For NaLi2F3 (P2/m), we want the biaxial strain in the (010) plane that gives a minimum direct gap of 7.56 eV within 0.01 eV. Calculations with PBE in CP2K 2026.2 settle this. Before these calculations, all structures had been relaxed with PBEsol. Keep in mind that runs can be done only at -1, -0.5, 0, +0.5 and +1 %.

The search begins with a run at 0 %, which gives 7.63 eV. This is too high, and one run does not tell us which way to go. A second run at +0.5 % gives 7.56 eV. The result lies within the tolerance, and the search is done after two runs.